Selection from crystals that contain silicon by band gap

Calculations with PBE+D3(BJ) (CP2K 2026.2) were run on one candidate after the other to find which of 12 crystals that contain silicon has a band gap of 5.28 eV, with a tolerance of 0.20 eV.

Earlier calculations provide the volume per atom of each candidate, as given in the table below.

| candidate | volume per atom (Å³) |
|---|---|
| SiPbN2 (R3m) | 15.2 |
| CaSi (Cmcm) | 22.8 |
| SiS2 (Ibam) | 23.5 |
| Ca2Si (Pnma) | 27.0 |
| SnSiO4 (F222) | 17.1 |
| Si3Ge2SnN8 (Pm) | 12.0 |
| MgSiO3 (R3c) | 8.5 |
| Si3N4 (I-43d) | 9.6 |
| BaSi2 (P6/mmm) | 24.2 |
| SrSi (Cmcm) | 26.6 |
| SiGeO4 (P1) | 15.5 |
| Ca2SiO4 (P2_1/c) | 13.6 |

In earlier results for crystals that contain silicon, a larger volume per atom usually came with a smaller band gap. Candidates were selected with this in mind.

For Si3Ge2SnN8, the first candidate, the result is 2.63 eV. Since the value falls short, a candidate with a smaller volume per atom comes next. That is MgSiO3 (8.5 Å³), which gives 5.16 eV. Hence this crystal is the one being looked for, and no further candidates need to be examined.